At which pressure does the mean nearest-neighbour distance of AlGaIn2O6 (R3) reach 1.980 Å, within 0.001 Å? We answer this with PBE+D3 calculations in CP2K. We can only run the calculations at 0, 2, 4, 6 and 8 GPa.

First setting: 2 GPa. Result: 1.973 Å.

Our value is too low, and pressure usually brings the atoms closer together. The search therefore moves to 0 GPa, where we get 1.980 Å. This meets the target of 1.980 Å within the tolerance. The search is complete.